Which of 13 films that contain oxygen has an electron affinity of 3.7 eV, within 0.2 eV? We answer this by calculating candidates one by one with r2SCAN in VASP 6.6.1. For each candidate the band gap is already known from earlier calculations. These values are collected below.

```
candidate        crystal structure    film  band gap (eV)
V2O5(010)                     Pmmn  11.7 Å            1.4
ZnCdO2(11-20)                 P3m1   5.1 Å            1.4
HfO2(001)                   P2_1/c   7.9 Å            4.7
Lu4S5O(100)                     C2   4.9 Å            2.6
CaAl2O4(010)                P2_1/m   7.5 Å            4.6
HfSiO4(010)                   Cmmm   9.8 Å            1.7
HfGeO4(010)                   Cmmm   9.9 Å            1.5
BeO(001)                  P4_2/mnm   5.4 Å            6.1
Y2ScAlO6(11-20)              P-6m2   7.1 Å            3.7
Ti2N2O(010)                     Cc   5.1 Å            1.9
ZrGeO4(001)                 I4_1/a  10.5 Å            4.4
BiVO4(110)                I4_1/amd  10.3 Å            2.8
Li2MgZrO4(100)               I-4m2   6.3 Å            3.4
```

The choice is guided by a trend seen in earlier results for films that contain oxygen: a larger band gap mostly comes with a smaller electron affinity. For BeO(001), the first candidate, the result is 1.3 eV. Being below the target, this points to a smaller band gap, so we try Y2ScAlO6(11-20) at 3.7 eV. It yields 1.6 eV. The result is too low. Following the rule of thumb, we pick Ti2N2O(010), which has a smaller band gap of 1.9 eV, and obtain 4.2 eV. The last two results, taken along a straight line, point to a band gap of about 2.2 eV. Among those left, Lu4S5O(100) with 2.6 eV is nearest, and it gives 3.0 eV. A search of this kind can end without a result, and this one did. The rule that steered the search, together with the values already obtained, places the wanted band gap between 1.9 eV and 2.6 eV. None of the remaining candidates lies in that interval, and the closest result, 4.2 eV, belonged to Ti2N2O(010).